Which of 10 crystals of space group P4mm has a band gap of 1.61 eV, within 0.03 eV? The band gap is calculated for one candidate at a time, with HSE06@PBE in GPAW. All structures had been relaxed with rVV10 first. That is a different method from the one used here.

The table below gives the known mean atomic mass of each candidate.

| candidate | mean atomic mass (u) |
|---|---|
| CdSn3O4 | 67 |
| SnPbO2 | 89 |
| SrSnO2 | 60 |
| GeSnO2 | 56 |
| Pb2SeS | 131 |
| GeSn3O4 | 62 |
| MgSn3O4 | 56 |
| BaSnO2 | 72 |
| CaSnO2 | 48 |
| ZnSn3O4 | 61 |

For crystals of space group P4mm, those with a higher mean atomic mass mostly have a smaller band gap. This guides the choice.

1. First candidate: MgSn3O4. Result: 1.88 eV.
2. The result is above the target. We pick a crystal with a higher mean atomic mass. This is BaSnO2, at 72 u. It gives 1.32 eV.
3. The last two results give a straight line. The target lies at a mean atomic mass of about 64 u. Of the candidates left, GeSn3O4 is closest (62 u). It gives 1.21 eV.
4. This is further from the target, not closer. So the mean atomic mass is not the only factor. We go on with the search after GeSn3O4. Since the value lies below the target, the search moves to a lower mean atomic mass and takes SrSnO2 (60 u), which yields 1.60 eV.

This is the crystal we were looking for.